**Finding the biaxial strain in the (0001) plane that gives Mg4Zn4Se3S5 (R3m) a chosen density**

For Mg4Zn4Se3S5 (R3m) I look for the biaxial strain in the (0001) plane at which the density comes to 3.65 g/cm³, within 0.01 g/cm³, using PBEsol calculations in VASP. Keep in mind that the only settings I am able to compute are -3, -2, -1 and 0 %.

To start, I take -1 % and get 3.60 g/cm³.
So far the result is too low, and I know that stretching a crystal usually lowers its density. That points me to -2 %. It gives 3.65 g/cm³.
This is close enough to the target of 3.65 g/cm³, and the search ends after two runs.